**Target electron affinity for As (Cmce) and the number of layers that gets there**

We want the number of layers that brings the electron affinity of As (Cmce) to 4.127 eV, give or take 0.020 eV. Calculations with r2SCAN+D4, run in VASP 6.6.1, are used to find it. Before these calculations, all structures were relaxed with r2SCAN+D3(BJ). Only 1, 2, 3 and 5 layers are on offer as run settings.

The first run, at 5 layers, gives 4.222 eV. Value too high on the first run, at the limit of the range. With only one side left to try, 2 layers is the obvious next step. It returns 4.013 eV.

The target lies between the results at 2 layers and 5 layers, so the next run is at 3 layers, between the two. It gives 4.118 eV. This meets the target of 4.127 eV to within the tolerance, and the search ends.